**Determination of the biaxial strain in the (0001) plane yielding a specified density for ZnCd2HgS4 (P3m1)**

The question is at which biaxial strain in the (0001) plane the density of ZnCd2HgS4 (P3m1) comes to 5.36 g/cm³, within 0.01 g/cm³. It was answered by calculations with Stillinger-Weber using LAMMPS 22 Jul 2025. Runs are restricted to the settings -1.6, -0.8, 0, +0.8 and +1.6 %.

The search was begun at 0 %, where 5.47 g/cm³ was obtained. Because stretching a crystal usually lowers its density, a value that is too high indicates on which side the next setting should lie. Accordingly, +0.8 % was tried, with a result of 5.41 g/cm³. A linear estimate from the last two runs places the target near +1.47 %. The run was made at +1.6 %, the closest setting available, and gave 5.36 g/cm³. As this falls within the tolerance, no further settings were examined.